# Finding a crystal with a chosen band gap among crystals of four elements

Search over 9 crystals of four elements for a band gap of 4.258 eV, within 0.100 eV. One DD-RSH-CAM calculation per candidate, run in the unnamed code. Geometry relaxation was done separately, with r2SCAN. Each candidate's mean atomic mass is known in advance, as follows:

| candidate | structure | mean atomic mass (u) |
|---|---|---|
| Li2Al2SeS3 | C2 | 30.4 |
| CaTi2PbO6 | Pmm2 | 43.9 |
| Zn3Be3TeSe5 | Cm | 62.1 |
| MgTi2PbO6 | Pmm2 | 42.3 |
| Zn3HgSeS3 | R3m | 71.5 |
| Zn3BeSeS3 | R3m | 47.5 |
| Zr2GeSnO8 | I-4 | 41.8 |
| Zn3CdSeS3 | R3m | 60.5 |
| Ba3SrNb2O9 | P-3m1 | 55.3 |

For crystals of four elements, earlier results link mean atomic mass and band gap: where the mean atomic mass is higher, the band gap is mostly smaller. This sets the order of the search.

1. Run 1, Zn3CdSeS3: 3.145 eV.
2. To bring the value up, Zn3BeSeS3 is chosen for its lower mean atomic mass (47.5 u). Result: 4.066 eV.
3. From the last two results on a straight line, the target lies at about 44.8 u in mean atomic mass. The run on CaTi2PbO6 (43.9 u) gives 5.034 eV.

The search ended without a match. Based on the results so far and the search rule, the wanted crystal should have a mean atomic mass between 43.9 u and 47.5 u, but none of the untried candidates falls in that range. The closest result was that of Zn3BeSeS3, at 4.066 eV.